Finding the right biaxial strain in the (100) plane for a target band gap of GeO2 (rutile)

The question here: at what biaxial strain in the (100) plane does the band gap of GeO2 (rutile) reach 2.00 eV, within 0.03 eV? We answer it with r2SCAN+D3(BJ) calculations in GPAW. The crystal structures had been relaxed beforehand, using r2SCAN. Only the settings -1, 0, +1 and +2 % can actually be computed here.

The first run, at 0 %, gives 2.32 eV. This lies above the target. To see which way the value moves, we run at +1 % as well and get 2.15 eV. Drawing a straight line through the last two results, we expect the target at about +1.9 %. At +2 %, the nearest setting we can use, the result is 1.99 eV. This lands close enough to 2.00 eV, and we stop.